**A target effective electron mass in crystals of two elements**

Which of these 12 crystals of two elements has an effective electron mass of 0.430 mₑ, within 0.030 mₑ? We'll check them one by one, using PBE in GPAW. Before these runs, the structures had already been relaxed, using PBEsol. We already know the band gap of each candidate from earlier calculations. Here they are.

| candidate | structure | band gap (eV) |
|---|---|---|
| PbF2 | P4_12_12 | 4.17 |
| GeO2 | P3_121 | 3.44 |
| In2O3 | Ia-3 | 1.13 |
| SiO2 | P1 | 6.46 |
| MgS | rock salt | 2.82 |
| SiO2 | P3_121 | 5.89 |
| BaTe | rock salt | 1.49 |
| SnO2 | P3_121 | 1.83 |
| SiC | zinc blende | 1.38 |
| LiH | rock salt | 2.89 |
| PbF2 | Pnma | 4.24 |
| ZnO | zinc blende | 0.68 |

Earlier results on crystals of two elements tell us something. Band gaps and effective electron masses mostly rise together there. A larger band gap points to a larger effective electron mass. That guides the search.

For PbF2 (Pnma), the effective electron mass is 0.871 mₑ. That's our starting point.

The value is too high, so we move to a smaller band gap. We take MgS (2.82 eV) and get 0.341 mₑ.

Linear estimate: a band gap of about 3.06 eV. Closest remaining: LiH, at 2.89 eV. Value: 0.264 mₑ.

The result for LiH moved away from the target. That goes against the rule of thumb. So the band gap isn't all that counts. We keep going. Since the value lies below the target, GeO2 follows, with its larger band gap of 3.44 eV. It yields 0.414 mₑ.

That is within the tolerance of the target. So we have found it, after four runs.